Suppose we need a transverse speed of sound of 3.13 km/s, within 0.09 km/s, and have 16 crystals that contain indium to choose from. Using MACE-MPA-0+D3(BJ) in MACE, we calculate the transverse speed of sound of one candidate after another. We already have the mean atomic mass for all of them, as listed below.

<table>
<tr><th>candidate</th><th>structure</th><th>mean atomic mass (u)</th></tr>
<tr><td>AlGa3In2Sb2As4</td><td>Cm</td><td>84.08</td></tr>
<tr><td>YSc2In2N5</td><td>Immm</td><td>47.85</td></tr>
<tr><td>ScTa2InO8</td><td>P2</td><td>54.14</td></tr>
<tr><td>In4SbAs2P</td><td>P3m1</td><td>95.23</td></tr>
<tr><td>YScIn2N4</td><td>C2/m</td><td>52.44</td></tr>
<tr><td>In3SbAs2</td><td>Cmc2_1</td><td>102.68</td></tr>
<tr><td>In4SbP3</td><td>P-43m</td><td>84.25</td></tr>
<tr><td>InCdSbS</td><td>R3m</td><td>95.26</td></tr>
<tr><td>In6SbAs2P3</td><td>Cm</td><td>87.79</td></tr>
<tr><td>Al5GaIn2O12</td><td>P1</td><td>31.31</td></tr>
<tr><td>AlGa3In2Sb6</td><td>Cm</td><td>99.70</td></tr>
<tr><td>Al2In2Bi3P</td><td>Pmm2</td><td>117.69</td></tr>
<tr><td>ScInN2</td><td>R3m</td><td>46.95</td></tr>
<tr><td>GaIn3AsP3</td><td>Pm</td><td>72.75</td></tr>
<tr><td>ScZnInO4</td><td>R3m</td><td>41.31</td></tr>
<tr><td>AlGa2In3N6</td><td>P1</td><td>49.58</td></tr>
</table>

Among crystals that contain indium, a higher mean atomic mass mostly goes with a lower transverse speed of sound, according to earlier results. This helps us choose. Starting with In4SbP3, we get a transverse speed of sound of 2.16 km/s. This lies below the target. A crystal with a lower mean atomic mass comes next, namely YScIn2N4 (52.44 u), and the result is 3.69 km/s. From the last two results, a linear estimate gives a mean atomic mass of about 64.08 u. We take GaIn3AsP3, the nearest remaining crystal at 72.75 u, and get 2.43 km/s. A straight line through the last two results puts the target at a mean atomic mass of about 61.47 u. Of the crystals left, ScTa2InO8 (54.14 u) comes nearest, and it gives 3.01 km/s. After four runs, we stop. The results and the search rule point to a mean atomic mass between 52.44 u and 54.14 u for the wanted crystal. No candidate left untried has a value there. The nearest we found was 3.01 km/s, for ScTa2InO8.